**Al2O3 (R-3c): mean nearest-neighbour distance against biaxial strain in the (0001) plane**

For Al2O3 (R-3c), the mean nearest-neighbour distance depends on the biaxial strain in the (0001) plane. This search finds the biaxial strain in the (0001) plane that gives a mean nearest-neighbour distance of 1.8834 Å, within 0.0010 Å. The calculations are done with CHGNet 0.3.0 in the chgnet package. Runs are possible only at the following settings: 0, +0.75, +1.5 and +2.25 %.

Run one uses +2.25 %. It yields 1.9011 Å.

The current value is too high. It is known that stretching a crystal usually moves its atoms apart. The search therefore moves to +0.75 %, which gives 1.8838 Å.

The result matches the target of 1.8834 Å within the tolerance. No further runs are needed.